Using rSCAN in GPAW 26.7.0, we calculate the band gap of 8 crystals that contain selenium one at a time until one reaches 0.645 eV, within 0.040 eV. The geometries were taken from an earlier relaxation with r2SCAN+D3(BJ).

We start from the mean atomic mass of the candidates, which is known and listed here.

```
candidate          mean atomic mass (u)
ScAlSe3 (P3m1)                       62
HfSnSe2S2 (P-3m1)                    87
CdSe (rock salt)                     96
In2TeSe (P-6m2)                     109
In8Te3Se3S2 (Pm)                    100
Ga7InSe7S (P3m1)                     74
Ga2TeSe (R3m)                        87
In2TeSe (Cm)                        109
```

The choice of candidates is guided by earlier results for crystals that contain selenium, in which a higher mean atomic mass usually came with a smaller band gap.

Starting with In2TeSe (P-6m2), we obtain a band gap of 0.364 eV. That falls short of the target, which points to a lower mean atomic mass. The next candidate is In8Te3Se3S2 (100 u), and it yields 0.670 eV. Since this result falls within the tolerance, this is the crystal that was sought, found after two runs.